**Searching among films with (11-20) faces for a wanted surface energy**

The question here was which of the 13 films with (11-20) faces reaches a surface energy of 3.09 J/m² to within 0.10 J/m². I used PET-OMAD-S in UPET and calculated the candidates one after the other.

From earlier calculations, I already knew the mean nearest-neighbour distance of each candidate. These values are listed here:

| candidate | crystal structure | film | mean nearest-neighbour distance (Å) |
|---|---|---|---|
| GeSb2Se4(11-20) | R-3m | 7.6 Å | 2.50 |
| GeSnPb3C3(11-20) | P3m1 | 3.9 Å | 2.19 |
| ZnHgSe2(11-20) | P3m1 | 4.1 Å | 2.42 |
| Nb2WCN2(11-20) | P3m1 | 8.8 Å | 2.11 |
| AuSbTe2(11-20) | R3m | 6.2 Å | 2.77 |
| Ta2C(11-20) | CdI2 type | 7.7 Å | 2.12 |
| MgS2(11-20) | R-3m | 7.9 Å | 2.23 |
| Sn3TeSe2(11-20) | P-3m1 | 8.7 Å | 2.81 |
| ZnS(11-20) | wurtzite | 7.7 Å | 2.26 |
| Al2Ga3P5(11-20) | R3m | 7.8 Å | 2.33 |
| ZrTaC2(11-20) | R-3m | 9.6 Å | 2.16 |
| SiC7(11-20) | P3m1 | 5.3 Å | 1.43 |
| GaInAs2(11-20) | P3m1 | 10.4 Å | 2.50 |

My choice was guided by a trend in earlier results for films with (11-20) faces: those with a larger mean nearest-neighbour distance mostly have a lower surface energy.

I started with GeSnPb3C3(11-20), which gave 0.76 J/m². To bring the result up, I went to Nb2WCN2(11-20), which has a smaller mean nearest-neighbour distance (2.11 Å). Its result was 3.09 J/m². This crystal matches the target of 3.09 J/m² within the tolerance, which ended my search.